# Searching crystals of space group Amm2 that contain phosphorus for a chosen density

Candidate by candidate, PBEsol calculations in VASP test 10 crystals of space group Amm2 that contain phosphorus for a density within 0.100 g/cm³ of 4.750 g/cm³. We already know the mean atomic mass for all candidates. Here are the values.

| candidate | mean atomic mass (u) |
|---|---|
| Al3BP3N | 24.8 |
| B4AsP3 | 26.4 |
| GaIn3AsP3 | 72.8 |
| SnPN3 | 38.3 |
| GePN3 | 29.1 |
| Y3Sc3FeP2 | 57.7 |
| WPN3 | 51.4 |
| PbPN3 | 56.0 |
| GaB3P2N2 | 24.0 |
| Ga4AsP3 | 55.8 |

In earlier results for crystals of space group Amm2 that contain phosphorus, candidates whose mean atomic mass is higher mostly have a density that is higher. This guides which one the search tries. For Ga4AsP3, the first candidate, the calculation returns 4.481 g/cm³. Too low. We turn to Y3Sc3FeP2, whose mean atomic mass is higher at 57.7 u, and obtain 4.735 g/cm³. With that, the search finds its crystal and ends.